## The biaxial strain in the (001) plane at which Li2NbSe2 (P-4m2) reaches the target density of states near the Fermi level

This search looks for the biaxial strain in the (001) plane at which the density of states near the Fermi level of Li2NbSe2 (P-4m2) equals 0.71 states/eV per atom, with a tolerance of 0.01 states/eV per atom. The calculations are done with rSCAN in VASP 6.6.1. Only the settings 0, +0.8, +1.6 and +2.4 % can be computed.

Starting at +1.6 %, the calculation returns 0.74 states/eV per atom.

The value is above the target, but the direction of change is not yet known. At +0.8 %, a second run gives 0.71 states/eV per atom.

The target was 0.71 states/eV per atom. This result is within the tolerance, so no further run is needed.